This search looks for an estimated Vickers hardness of 4.60 GPa, within 0.10 GPa, among 13 crystals that contain arsenic. Each candidate is calculated in turn, using PET-OMat-S in UPET.

The following table gives the known formation energy of the candidates. All values are from earlier calculations.

| candidate | formation energy (eV/atom) |
|---|---|
| Al4As3P (R3m) | −0.5117 |
| Al3Ga3Sb4As2 (Cm) | −0.2159 |
| Al5As4P (Imm2) | −0.5072 |
| GaAlAs2 (Pmn2_1) | −0.4017 |
| AlIn6Sb2As5 (Cm) | −0.2077 |
| Al2InSb2As (I-4m2) | −0.1951 |
| Al3Ga3As2PN3 (P31m) | −0.3070 |
| Ga3InSbAs3 (Pmm2) | −0.2331 |
| Al4AsP3 (P3m1) | −0.5826 |
| GaIn2Sb2As (I-4m2) | −0.1490 |
| In8As5P3 (Amm2) | −0.2281 |
| Ga2InAsP2 (Cc) | −0.3199 |
| AlGa2InSb3As (Cm) | −0.1616 |

In earlier results for crystals that contain arsenic, the formation energy and the estimated Vickers hardness mostly move in opposite directions. A higher formation energy points to a lower estimated Vickers hardness. This guides the search.

We start with AlGa2InSb3As. It gives 3.88 GPa.

This falls short. The next candidate, Ga3InSbAs3, has a lower formation energy of −0.2331 eV/atom. Its result is 4.51 GPa.

This is the crystal the search looked for.